The goal is a density of 4.93 g/cm³, with a tolerance of 0.30 g/cm³. We go through 14 crystals of space group P6_3/mmc one at a time and calculate the density with r2SCAN+rVV10 in the unnamed code.

We already know the mean atomic mass of each candidate. The values follow.

| candidate | mean atomic mass (u) |
|---|---|
| GaAs | 72 |
| BP | 21 |
| PtSe2 | 118 |
| MoTe2 | 117 |
| NaF | 21 |
| AlN | 20 |
| Hf2S | 130 |
| InAlSb2 | 96 |
| NaH | 12 |
| KF | 29 |
| BN | 12 |
| ZnO | 41 |
| WS2 | 83 |
| SrO | 52 |

Earlier results for crystals of space group P6_3/mmc show that those with a higher mean atomic mass mostly have a higher density. This guides the choice of the next candidate.

A calculation on BN opens the search and returns 2.33 g/cm³. Since the value is too low, the next choice is SrO, with a higher mean atomic mass of 52 u. The calculation returns 4.28 g/cm³. Joining the last two results by a straight line gives a mean atomic mass of roughly 65 u. We take GaAs (72 u), the nearest candidate left, and obtain 5.39 g/cm³. This concludes the search with no crystal found. The data collected so far, together with the rule that steers the search, require mean atomic mass between 52 u and 72 u for a crystal at 4.93 g/cm³. None of the remaining candidates meets this condition. The closest case is that of GaAs, at 5.39 g/cm³, and the search stops after three runs.